The question in this part is which of 8 crystals that contain copper has an elastic constant C44 of 18.62 GPa, within 1.00 GPa, where the elastic constant C44 is calculated for one candidate at a time with AM05 in SIESTA 5.4.2.

For each of the candidates, the mean nearest-neighbour distance had already been calculated previously, and the values are listed below.

| candidate | mean nearest-neighbour distance (Å) |
|---|---|
| Cu3Ag (Cu3Au type) | 2.618 |
| SrCu2S2 (I4/mmm) | 2.526 |
| InCu2Sb (P-6m2) | 2.591 |
| GaCuBTe4 (I-4) | 2.389 |
| NbCu3Se4 (P-43m) | 2.455 |
| NbCu3Te4 (P-43m) | 2.611 |
| NiCu2 (fluorite) | 2.331 |
| NbCu3S4 (P-43m) | 2.326 |

The choice of candidates was guided by earlier results for crystals that contain copper, which show that those with a larger mean nearest-neighbour distance mostly have a higher elastic constant C44 as well.

The first candidate is SrCu2S2, whose elastic constant C44 comes out as 21.59 GPa. This is too high, so the next candidate should have a smaller mean nearest-neighbour distance: NbCu3Se4, with a mean nearest-neighbour distance of 2.455 Å, which gives 18.30 GPa. As this falls within the allowed deviation from 18.62 GPa, this crystal is the one that was sought, and the search stopped here.